The lattice parameter b of Zn3HgSe2S2 (Cm) was to be brought to 6.986 Å, within 0.010 Å, by choice of the share of Zn replaced by Mg. The runs used PBE in VASP 6.6.1. The set of settings was fixed in advance at 0, 33.3, 50, 83.3 and 100 %, so runs could be made at these values only.

The run at 100 % came first and gave 7.231 Å.

With the first run already at the end of the available settings and its result too high, only one side was left to search. The run at 83.3 % followed and gave 7.200 Å.

Still short of the target after a step in the right direction, the search continued to 33.3 %. It gave 7.076 Å.

The direction was right but the step too short. The next run, at 0 %, gave 6.984 Å.

The search closed at 0 %, where the value of 6.984 Å met the target of 6.986 Å.